The aim is to identify which of 8 crystals that contain calcium has a bulk modulus of 79.0 GPa within 2.0 GPa. Candidates are calculated one after another with PET-MAD-S 1.6+D3(BJ) in UPET. Below, each candidate is listed with its volume per atom from earlier calculations.

| candidate | structure | volume per atom (Å³) |
|---|---|---|
| CaS | rock salt | 22.8 |
| CaCl2 | CdI2 type | 27.6 |
| Sr2CaF6 | P-3m1 | 15.2 |
| CaAlSbO | P6_3mc | 21.0 |
| CaAlAsO | P6_3mc | 18.2 |
| Cs3Rb2Ca2As3 | Imm2 | 37.2 |
| Ca2NF | P-3m1 | 15.3 |
| CaPbF4 | R-3m | 15.3 |

Candidates are selected using a trend found in earlier results for crystals that contain calcium: those with a larger volume per atom mostly have a lower bulk modulus. For CaCl2, the first candidate, the calculated bulk modulus is 17.7 GPa. The last result falls short of the target. A candidate with a smaller volume per atom is therefore calculated: Sr2CaF6 (15.2 Å³), which yields 78.0 GPa. This is within the tolerance around the target of 79.0 GPa, so this crystal is the one sought. The search is ended after two runs.